Identification of a crystal with a specified electron affinity among films with (11-20) faces

Among 9 films with (11-20) faces, a crystal is sought whose electron affinity is 3.816 eV, to within 0.030 eV. For this purpose the electron affinity is calculated candidate by candidate with PBE using GPAW 26.7.0. The structures used here had previously been relaxed with LDA. Earlier calculations provide the band gap for every candidate. These values are collected in the following table.

```
candidate             crystal structure                    film  band gap (eV)
Ga4SbAsP2(11-20)                      –  8 Å, As at the surface           0.97
Al2Ga2In2As5N(11-20)                  –   8 Å, N at the surface           1.02
In3AsP2(11-20)                     P3m1                   4.2 Å           1.73
InCuO2(11-20)                  P6_3/mmc                   6.6 Å           0.35
Na2BrCl(11-20)                     R-3m                  15.9 Å           4.13
LiBSe2(11-20)                      P3m1                   7.0 Å           1.32
Ga2SbP(11-20)                         –  8 Å, Sb at the surface           0.88
HgZnTe2(11-20)                      R3m                   6.6 Å           1.23
Ga3SbP2(11-20)                     P3m1                   7.9 Å           0.87
```

The selection makes use of the observation, from earlier results for films with (11-20) faces, that a larger band gap is mostly accompanied by a smaller electron affinity.

The search begins with Na2BrCl(11-20), and its electron affinity is found to be 1.881 eV.

The value is too low. The next candidate is therefore Al2Ga2In2As5N(11-20), whose band gap is smaller, at 1.02 eV, and for which 3.954 eV is obtained.

A linear estimate from the last two results puts the target at a band gap of about 1.23 eV. The closest remaining candidate is HgZnTe2(11-20) (1.23 eV), for which 3.724 eV is obtained.

After three runs, the search was ended without a match. On the basis of the results obtained and the rule that guided the search, the wanted crystal would be expected to have a band gap between 1.02 eV and 1.23 eV, but none of the untried candidates falls in that interval. The closest result was obtained for HgZnTe2(11-20), with 3.724 eV.